# The volume per atom of Mg2SiGeO6 (Cc) as a function of biaxial strain in the (010) plane

For Mg2SiGeO6 (Cc), which biaxial strain in the (010) plane brings the volume per atom to 11.115 Å³, give or take 0.030 Å³? We find out by running SevenNet-0 in SevenNet 0.13.0. Calculations can be done at -2.4, -1.2, 0, +1.2 and +2.4 % and at no other settings.

The first run, at 0 %, gives 10.943 Å³. We are too low at the moment. Recall that stretching a crystal usually gives it more volume. Following that, we try +1.2 % next, which gives 11.108 Å³. That is within the tolerance, so the search ends here after two runs.